Out of 13 crystals that contain germanium, one is sought whose minimum direct gap equals 1.62 eV within 0.10 eV. The minimum direct gap is computed candidate by candidate with PBEsol in GPAW 26.7.0. All calculations start from structures that had been relaxed with LDA. The candidates and their known mean atomic masses are listed below.

```
candidate   structure  mean atomic mass (u)
Mg2HfGeO6          R3                    40
HfGeO4           Cmmm                    53
Ge2SnTe2Se       P3m1                   100
GeSnO3           Amm2                    48
Zn2SiGeN4        P2_1                    36
HfGeSn2O8        Cmm2                    51
NaGe3P3        Pmc2_1                    48
Li8GeO6        P6_3cm                    15
KGe3P3         Pmc2_1                    50
GeO2           P6_222                    35
GeO2           rutile                    35
Zr2GeO6          Immm                    39
SiGe3            C2/m                    61
```

Earlier results for crystals that contain germanium show that the mean atomic mass and the minimum direct gap mostly move in opposite directions. This trend guides the choice of candidates.

1. The calculation begins with HfGeSn2O8 and yields 2.02 eV.
2. The value exceeds the target, so the search moves to a higher mean atomic mass. The next candidate, SiGe3, has 61 u. It yields 0.42 eV.
3. Drawing a straight line through the two latest results gives a mean atomic mass of roughly 54 u. Among those left, HfGeO4 lies nearest, at 53 u. It yields 1.68 eV.

This is the crystal that was looked for. No further candidate needs to be examined.